### Which of the crystals that contain sulfur has the wanted band gap

Let us find, among 12 crystals that contain sulfur, one whose band gap is 0.80 eV within 0.10 eV. We calculate the candidates one by one with LDA in the unnamed plane-wave code.

The candidates and their known mean atomic mass are as follows.

```
candidate        mean atomic mass (u)
La2S3 (Pnma)                    74.80
MoS2 (P-3m1)                    53.36
ZrS (rock salt)                 61.64
HfSeS (P3m1)                    96.51
SnS (Pnma)                      75.38
MgS (Cm)                        28.18
MnS (rock salt)                 43.50
Sn4SeS3 (Pm)                    81.25
MgS (wurtzite)                  28.18
ZnS (P3m1)                      48.72
Ag2S (Cmcm)                     82.60
ZnS (R3m)                       48.72
```

This trend holds for crystals that contain sulfur in earlier results: a higher mean atomic mass mostly comes with a smaller band gap. It helps us decide which candidate to try.

First up is Sn4SeS3, with a result of 0.59 eV. Since the result is too low, La2S3 comes next. Its mean atomic mass of 74.80 u is lower. The calculation gives 0.73 eV. So this crystal is the one we were looking for.